## Looking through crystals that contain zinc for the target band gap

Task: among 11 crystals that contain zinc, locate one whose band gap lies within 0.20 eV of 4.14 eV. Each candidate gets its own PBE0@PBE calculation in GPAW. The structures come from an earlier relaxation with r2SCAN, a different method from the one used here.

For guidance we list the known mean atomic mass of each candidate:

```
candidate           mean atomic mass (u)
MgZnHgTe3 (Imm2)                   112.2
ZnCd2HgS4 (P3m1)                    77.4
CaZnSi2O6 (C2/c)                    25.8
SrCa3Zn2As4 (Amm2)                  63.8
ZnCd2SeS2 (Imm2)                    72.2
Zn3Cd3Te5Se (P3m1)                 104.2
CdZnS2 (P-4m2)                      60.5
Hf2ZnO5 (Cmcm)                      62.8
Mg2ZnCdSeS3 (Cm)                    50.2
Zn2BeSeS2 (Imm2)                    47.1
ZnS (P6_3mc)                        48.7
```

Among crystals that contain zinc, a higher mean atomic mass mostly goes with a smaller band gap, according to earlier results. The search uses this to pick candidates.

We start with Mg2ZnCdSeS3 and get 3.74 eV. The result lies below the target. Next is Zn2BeSeS2, whose mean atomic mass is lower (47.1 u), and it yields 4.43 eV. That is too high, so we move to a crystal with a higher mean atomic mass: ZnS, at 48.7 u. It gives 4.07 eV. This crystal fits 4.14 eV, so the search closes after three runs.